Which share of In replaced by Sc brings the mean nearest-neighbour distance of InAlN2 (P3m1) to 1.944 Å, within 0.001 Å, was established by successive PBEsol calculations with VASP 6.6.1. Calculations are available only at 0, 33.3, 66.7 and 100 %, so the search is confined to these settings.

The value obtained at 33.3 %, the starting point, is 1.948 Å. The result lies above the target. To find out which way to go, a further run at 100 % was performed, which gives 1.940 Å.

From the last two runs, a linear estimate puts the target at roughly 67 %. The closest setting that can be used is 66.7 %, where the value is 1.944 Å. This is close enough to the target of 1.944 Å, and the search ended after three runs.